Finding the pressure at which Al5AuW2 (P4/mmm) reaches a target density

We determine at what pressure the density of Al5AuW2 (P4/mmm) comes to 9.935 g/cm³ within a tolerance of 0.040 g/cm³. The calculations are carried out with LDA in SIESTA 5.4.2. Within the present set of calculations, the setting can take only the values 0, 5, 10 and 15 GPa, and values in between are not accessible.

We begin at 0 GPa, where the calculation yields 9.688 g/cm³.

As the current result is too low and pressure raises the density, the search continues on the side this indicates, with 10 GPa. That run gives 10.196 g/cm³.

Fitting a straight line to the last two results suggests a setting of about 4.9 GPa. The run at 5 GPa, which is closest to this estimate, gives 9.955 g/cm³.

This lies within the tolerance around the target of 9.935 g/cm³, so the search ends here after three runs.